### Adjusting the pressure to set the mean nearest-neighbour distance of Ti3VSi4 (Pm)

Calculations with PBEsol in VASP were made to find at which pressure the mean nearest-neighbour distance of Ti3VSi4 (Pm) would come to 2.39 Å, with a tolerance of 0.01 Å. Only the settings 0, 5, 10, 15 and 20 GPa were open to calculation.

The value obtained in the first run, at 0 GPa, was 2.45 Å. Because pressure usually brings the atoms closer together, and the value up to this point was too high, 5 GPa was taken as the next setting. It yielded 2.43 Å. A linear estimate from the last two runs placed the target near 15.0 GPa. The run was made at the nearest available setting, 15 GPa, and gave 2.39 Å. With this value inside the tolerance, the search was complete after three runs.